The aim is to find, among 11 crystals of two elements, a crystal whose transverse speed of sound is 2.9 km/s to within 0.1 km/s. Candidates were calculated one after another using PBE in the unnamed code.

The table below lists the mean atomic mass of each candidate, which is already known.

```
candidate   structure  mean atomic mass (u)
PtTe2            Pa-3                   150
SiGe            P-6m2                    50
YZn         CsCl type                    77
KCl         rock salt                    37
HfMn          WC type                   117
CdSe         wurtzite                    96
Cu3Pt      Cu3Au type                    96
Ge5Sn3          P-43m                    90
MnO              R-3m                    35
AlIr        CsCl type                   110
AlRh             P3m1                    65
```

For crystals of two elements, earlier results indicate that the transverse speed of sound is mostly lower where the mean atomic mass is higher. The choice of candidates follows this tendency. The first candidate is SiGe, whose transverse speed of sound comes out as 3.8 km/s. The value lies above the target. CdSe, whose mean atomic mass is higher at 96 u, is therefore calculated next and gives 1.7 km/s. The last two results define a straight line. It reaches the target at a mean atomic mass of about 70 u. Among those left, AlRh is closest, at 65 u, and gives 2.8 km/s. This is the crystal that was looked for, and the search concludes after three runs.